## Which biaxial strain in the (0001) plane gives the wanted mean nearest-neighbour distance for CuO (P6_3/mmc)

At which biaxial strain in the (0001) plane does the mean nearest-neighbour distance of CuO (P6_3/mmc) equal 1.889 Å, within 0.003 Å? Calculations with PBE+D3(BJ) in VASP 6.6.1 settle it. The search is limited to 0, +1, +2 and +3 %. Runs cannot be made at any other setting.

The search starts at 0 %. The result is 1.851 Å.

The value so far is too low. It is known that stretching a crystal usually moves its atoms apart. The next setting is therefore +2 %. It gives 1.889 Å.

This lies within the tolerance. The search took two runs.